This section asks which of 16 crystals of space group P6/mmm reaches a volume per atom of 26.68 Å³, to within 0.90 Å³. Candidates are calculated one by one with PBE in VASP 6.6.1.

The table below gives the known mean atomic mass for every candidate.

```
candidate	mean atomic mass (u)
AlSi5	27.9
InO5	32.5
SiBr5	71.3
Tb2PbF	136.0
In3H	86.4
Ca2Sc	41.7
AuPbCl3	102.1
GaTl2	159.5
AlH5	5.3
RbW2	151.0
SrTiC2	39.9
TaTlO2	104.3
ZrHf2Ge3	111.0
GaSb2Te2	113.7
AlSe	53.0
ZrAl3B3N	27.3
```

For crystals of space group P6/mmm, earlier results link mean atomic mass and volume per atom. Those with a higher mean atomic mass mostly have a larger volume per atom. This relation guides the choice.

The first candidate, GaSb2Te2, gives 33.30 Å³. Since the result lies above the target, a crystal with a lower mean atomic mass is taken next: In3H, at 86.4 u, which gives 26.10 Å³. The result meets the target of 26.68 Å³ within the tolerance. This crystal is the one sought, and the search ends after two runs.